Which share of F replaced by Cl brings the formation energy of Cs2SiF6 (Fm-3m) to -3.46 eV/atom, within 0.08 eV/atom? Calculations with r2SCAN in VASP can answer this. No settings other than 0, 33.3, 50, 83.3 and 100 % can be used for the runs.

At 83.3 %, the calculation gives -2.06 eV/atom. That is too high, and a single run does not show which way to go, so the next run was at 50 %. It gave -2.59 eV/atom. The last step went the right way but not far enough, so the next run was at 33.3 %, further on. It gave -2.88 eV/atom. That moved toward the target without reaching it. Continuing in the same direction to 0 % gave -3.43 eV/atom. This agrees with -3.46 eV/atom within the tolerance, so no further runs are needed.